**Matching a required minimum direct gap within crystals that contain gallium**

Using LDA in CP2K 2026.2, we calculate the minimum direct gap of 12 crystals that contain gallium in sequence until one reaches 1.64 eV within 0.08 eV. Below, each candidate is given with its volume per atom from prior calculations.

| candidate | volume per atom (Å³) |
|---|---|
| Sc2GaBiO6 (Cm) | 11.489 |
| AlGa4As5 (I-4) | 22.235 |
| GaN (NiAs type) | 9.517 |
| GaInS2 (P6_3mc) | 22.801 |
| GaBP2 (P-4m2) | 15.196 |
| Ga3Te2Se (C2/m) | 27.669 |
| Al3GaAs3P (R3m) | 21.697 |
| Ga2In2Se3S (P3m1) | 25.188 |
| AlGa2P3 (I-4m2) | 19.815 |
| GaAl3N4 (I-42m) | 10.420 |
| AlGa4InN6 (P3m1) | 11.688 |
| Al2Ga3InAs6 (P3m1) | 23.111 |

For crystals that contain gallium, a smaller minimum direct gap has mostly been found together with a larger volume per atom, and the selection relies on this. First, GaAl3N4 is calculated, yielding 3.38 eV. To lower the result, the search moves to a larger volume per atom with GaInS2 (22.801 Å³), which gives 0.89 eV. Drawing a straight line through the last two results suggests a volume per atom near 19.072 Å³. The nearest remaining candidate is AlGa2P3 (19.815 Å³), giving 1.64 eV. After three runs, this crystal is identified as the one sought.